The question is which of 9 crystals of two elements has an effective hole mass of 1.53 mₑ, within 0.05 mₑ. The effective hole mass is calculated with HLE17 in VASP, for one candidate at a time. Before these calculations, the structures were relaxed with HSE06+D3. The following table collects known values. It lists the band gap of each candidate, as found in earlier calculations.

```
candidate,structure,band gap (eV)
Bi2Te3,R3m,0.712
GaSe,R3m,1.502
HgBr,I4/mmm,2.482
Bi2Te3,R-3m,0.788
HgF,I4/mmm,1.901
HfSe2,CdI2 type,0.858
MoSe2,R3m,1.153
HgCl,I4/mmm,2.960
HgI,I4/mmm,1.990
```

Earlier work on crystals of two elements gives a rule. A larger band gap mostly means a larger effective hole mass. The search follows this rule.

First, GaSe is calculated. The result is 0.45 mₑ. The result is too low. The next candidate is HgBr, with a larger band gap of 2.482 eV. It gives 1.47 mₑ. Since this is too low, HgCl is chosen next. Its band gap, 2.960 eV, is larger. It gives 1.55 mₑ. So this crystal meets the target of 1.53 mₑ. The search stops.